A search of films with (001) faces for a given ionisation energy

Among 12 films with (001) faces, one with an ionisation energy of 6.222 eV, within 0.200 eV, is sought. Calculations use HSE06@PBE in GPAW 26.7.0, one candidate per run. Geometries come from an earlier relaxation with PBEsol.

Earlier calculations give the band gap for each candidate:

```
candidate	crystal structure	film	band gap (eV)
CdS2(001)	Pa-3	9.4 Å	2.03
GaCl2(001)	Pnna	9.5 Å	4.86
Na2S(001)	Pnma	12.5 Å	2.89
SiGeO4(001)	P2_1	14.0 Å	4.60
SnF2(001)	P4_12_12	10.3 Å	3.89
GeO2(001)	Pbcn	4.8 Å	5.30
MgGeO3(001)	C2/m	18.7 Å	4.39
NaBr(001)	rock salt	11.9 Å	5.41
PbI2(001)	rutile	4.7 Å	3.29
Na3PTeS3(001)	–	14 Å, Te at the surface	2.57
Ba2SnO4(001)	I4/mmm	19.9 Å	3.99
TaNO(001)	C2/m	12.8 Å	2.91
```

Earlier results for films with (001) faces mostly pair a larger band gap with a higher ionisation energy. The next candidate is chosen on that basis.

1. The search starts with NaBr(001): ionisation energy is 7.230 eV.
2. SiGeO4(001) follows, chosen for its smaller band gap of 4.60 eV. Result: 9.479 eV.
3. SiGeO4(001) does not follow the rule of thumb. Its result moved away from the target, so band gap alone does not decide. Na3PTeS3(001) follows, chosen for its smaller band gap of 2.57 eV. Result: 6.144 eV.

This is close enough to 6.222 eV. The crystal sought has been found after three runs.